The aim was to find which of 14 crystals that contain caesium has a minimum direct gap of 6.94 eV to within 0.20 eV. Candidates were calculated one after another with the unnamed code at the r2SCAN level. The following table lists the candidates together with their formation energy, taken from earlier calculations.

\begin{tabular}{lrr}
\hline
candidate & structure & formation energy (eV/atom) \\
\hline
CsPbBr3 & Pnma & -1.6154 \\
CsNa3S2 & C2/m & -1.2243 \\
ThCs2F6 & P-62m & -3.8700 \\
Cs2LiLaBr6 & Fm-3m & -2.2256 \\
Cs2InAgF6 & Fm-3m & -2.6429 \\
Cs2Pb2I3Br3 & Pmmm & -1.4448 \\
CsCuMoS4 & F-43m & -0.7237 \\
Cs2Cd2Br3Cl3 & Pmm2 & -1.6856 \\
CsNbWO6 & Imma & -2.6377 \\
CsNbO3 & P4mm & -2.6819 \\
Cs2LiSbI6 & Fm-3m & -1.3002 \\
CsAsF6 & R-3 & -2.6686 \\
Cs2Ca2Br3Cl3 & Pmm2 & -2.4893 \\
Cs2CuAuO2 & C2/m & -1.0045 \\
\hline
\end{tabular}

The choice of the next candidate was based on earlier results for crystals that contain caesium, according to which a higher formation energy is mostly accompanied by a smaller minimum direct gap.

1. The calculation for CsNa3S2, chosen as the first candidate, yielded 2.43 eV.
2. A crystal with a lower formation energy was required, since the result was too low. For ThCs2F6, with -3.8700 eV/atom, the calculation yielded 7.11 eV.

With 7.11 eV, ThCs2F6 satisfies the target of 6.94 eV, and the search was concluded after two runs.